We want to find the share of In replaced by Ga at which ScIn3O6 (R3) has a maximum zone-centre vibration frequency of 636.14 cm⁻¹, give or take 3.00 cm⁻¹. To find it, we run SevenNet-l3i5 in SevenNet. The set of possible runs is limited to 0, 33.3, 66.7 and 100 %.

Starting at 33.3 %, the result is 598.14 cm⁻¹. We're below the target, and from one run we can't see which way to go. The next run, at 66.7 %, gives 607.59 cm⁻¹. We're closer but still short of the target, so we go on to 100 %. That gives 634.67 cm⁻¹. Since this is within the tolerance of the target value, there is no need for another run.

The table below gathers the runs we just walked through, listed in the order they were done.

| share replaced (%) | max. vibration at Γ (cm⁻¹) |
|---|---|
| 33.3 | 598.14 |
| 66.7 | 607.59 |
| 100 | 634.67 |